# Dependence of the density of TiSiC2 (P6_3mc) on biaxial strain in the (11-20) plane

The aim is to find the biaxial strain in the (11-20) plane for which TiSiC2 (P6_3mc) has a density of 3.493 g/cm³, to within 0.008 g/cm³. Calculations with PBE, carried out in VASP, serve this purpose. Results can be obtained at -1.6, -0.8, 0, +0.8 and +1.6 %, and at no other settings.

A first calculation is carried out at 0 % and returns 3.507 g/cm³. The result so far is too high. The relation that stretching a crystal usually lowers its density determines the side on which the search continues, and the calculation at +1.6 % yields 3.428 g/cm³. With the target bracketed by the runs at 0 % and +1.6 %, an intermediate setting of +0.8 % is tried, giving 3.468 g/cm³. No available setting reproduces the target of 3.493 g/cm³ within the tolerance. It lies between the results for the neighbouring settings 0 % and +0.8 %, of which 0 % comes closer, giving 3.507 g/cm³. A straight line through the two results reaches the target at approximately +0.29 %.